### Screening crystals with the Heusler structure that contain cobalt by transverse speed of sound

The question: which of 10 crystals with the Heusler structure that contain cobalt has a transverse speed of sound of 3.3 km/s, within 0.1 km/s? The transverse speed of sound is calculated with MACE-MPA-0 in MACE, for one candidate at a time. Earlier calculations give the mean nearest-neighbour distance of each candidate. They are listed below.

```json
[
  {"candidate": "MnGaCo2", "mean nearest-neighbour distance (Å)": 2.49},
  {"candidate": "ZrCo2Sn", "mean nearest-neighbour distance (Å)": 2.71},
  {"candidate": "Al2CoRu", "mean nearest-neighbour distance (Å)": 2.54},
  {"candidate": "AlFeCo2", "mean nearest-neighbour distance (Å)": 2.48},
  {"candidate": "TiCo2Sn", "mean nearest-neighbour distance (Å)": 2.62},
  {"candidate": "MnCo2Si", "mean nearest-neighbour distance (Å)": 2.43},
  {"candidate": "Ta2CoMo", "mean nearest-neighbour distance (Å)": 2.72},
  {"candidate": "GaFeCo2", "mean nearest-neighbour distance (Å)": 2.48},
  {"candidate": "InFeCo2", "mean nearest-neighbour distance (Å)": 2.59},
  {"candidate": "ZnCo2As", "mean nearest-neighbour distance (Å)": 2.51}
]
```

We use a rule from earlier results for crystals with the Heusler structure that contain cobalt. A larger mean nearest-neighbour distance usually comes with a lower transverse speed of sound. This guides the choice.

1. Ta2CoMo comes first. Its transverse speed of sound is 2.6 km/s.
2. Too low. The next candidate should have a smaller mean nearest-neighbour distance. We take TiCo2Sn (2.62 Å), which gives 2.5 km/s.
3. TiCo2Sn does not follow the rule of thumb. Its result is further from the target. Other things besides the mean nearest-neighbour distance matter, so we press on. A smaller mean nearest-neighbour distance should bring the value up. So we try ZnCo2As, at 2.51 Å. The result is 1.9 km/s.
4. So ZnCo2As moved us away from the target. The rule of thumb fails here, and the mean nearest-neighbour distance is not the whole story. The search goes on. A smaller mean nearest-neighbour distance should bring the value up. So we try AlFeCo2, at 2.48 Å. The result is 3.7 km/s.
5. A straight line through the last two results puts the target at a mean nearest-neighbour distance of about 2.49 Å. Of the candidates left, MnGaCo2 comes nearest, at 2.49 Å, and it gave 3.3 km/s.

This crystal meets the target of 3.3 km/s. The search is complete.